**GaInTeSe (R3m): biaxial strain in the (0001) plane required for a target volume per atom**

We seek the biaxial strain in the (0001) plane at which the volume per atom of GaInTeSe (R3m) reaches 28.9 Å³ within 0.1 Å³, using calculations with PBE+D3(BJ) in VASP. Runs exist for -3, -2, -1 and 0 % and for no other setting.

The calculation at 0 % comes first and gives 29.6 Å³. The current value is too high, and stretching a crystal usually gives it more volume. Accordingly, −1 % is tried next and yields 29.3 Å³. A linear estimate from the last two runs puts the target at about −2.3 %. The nearest setting available is −2 %, which gives 28.9 Å³. This lies within tolerance, so the search stops after three runs.